Goal: find, among 12 crystals of space group R-3c, a crystal whose lattice parameter a is 5.74 Å within 0.09 Å. Calculations use WC in SIESTA, one candidate at a time. Candidates and their known mean atomic mass:

| candidate | mean atomic mass (u) |
|---|---|
| LiNbO3 | 29.57 |
| AlBiO3 | 56.79 |
| ScInO3 | 41.55 |
| Li2Cl3 | 24.05 |
| Li2I3 | 78.92 |
| Y2O3 | 45.16 |
| MgCO3 | 16.86 |
| Li2Br3 | 50.72 |
| LuBSe3 | 84.54 |
| Ga2Se3 | 75.27 |
| CuAu2Sn3 | 135.60 |
| SrTiO3 | 36.70 |

Guiding the choice: in earlier results for crystals of space group R-3c, those with a higher mean atomic mass mostly had a larger lattice parameter a.

For SrTiO3, the first candidate, the calculated lattice parameter a is 5.52 Å.

Below target, so the next pick is Y2O3, whose mean atomic mass, 45.16 u, is higher. Result: 5.77 Å.

Close enough to 5.74 Å. This crystal is the one, found after two runs.